The search concerned ZnHgTeS (R3m): at which pressure would its maximum zone-centre phonon frequency without LO shift be 313 cm⁻¹, within 3 cm⁻¹? It was carried out with PET-MAD-S 1.6 in UPET. Calculations could be performed at 0, 2, 4, 6 and 8 GPa, and at these settings alone.

The value obtained in the first run, at 0 GPa, was 288 cm⁻¹. A value that was too low came from the first run, which had used the outermost setting. This left settings on a single side, and the run with 2 GPa that came next gave 302 cm⁻¹. The last two runs, joined by a straight line, pointed to about 3.6 GPa. The next run was therefore made at 4 GPa, the nearest setting available, and gave 315 cm⁻¹. With this value inside the tolerance, the search was complete after three runs.